The question is at which biaxial strain in the (001) plane the volume per atom of KNi2Se2 (I4/mmm) reaches 19.186 Å³, within 0.020 Å³. I answered it with calculations using PBEsol in the unnamed code. As for the grid, it covers -2, -1, 0, +1 and +2 % and nothing in between, since no other settings could be run.

Starting at +2 %, the result is 19.420 Å³. The value so far is too high. Since stretching a crystal usually gives it more volume, the next setting to try is +1 %, which gave 19.306 Å³. Drawing a straight line through the last two points puts the target near -0.1 %. At 0 %, the closest setting available, the result is 19.196 Å³. Close enough: the result is within tolerance, and three runs were needed in total.